### Biaxial strain in the (001) plane as a route to a target mean nearest-neighbour distance in YSc2AlN4 (I-4m2)

At which biaxial strain in the (001) plane does the mean nearest-neighbour distance of YSc2AlN4 (I-4m2) reach 2.171 Å, within 0.001 Å? Calculations with PBEsol in VASP answer this. The search is limited to the settings -1.5, -0.75, 0, +0.75 and +1.5 %, since runs are possible there and nowhere else.

A first run at 0 % gives 2.175 Å. The value lies above the target. Since the direction is not yet known, a second run follows at -0.75 %. It gives 2.179 Å.

A straight line through the last two runs reaches the target at about +0.75 %. The nearest available setting is +0.75 %, which gives 2.172 Å. This result is close enough to the target, so no further run is needed.